This search asks at which strain along [11-20] under uniaxial stress Ge (P6_3/mmc) reaches a transverse strain of 0.178 %, within 0.020 %. CP2K 2026.2 with LDA supplies the values. Only the settings -1, -0.5, +0.5 and +1 % are available for a run, and the search stays within them.

Starting at +0.5 %, we find -0.086 %.

The current result is too low. Since a crystal that is stretched in one direction usually shrinks across it, the next run moves to -1 %, which gives 0.175 %.

That is close enough to the target of 0.178 %, and the search ends here.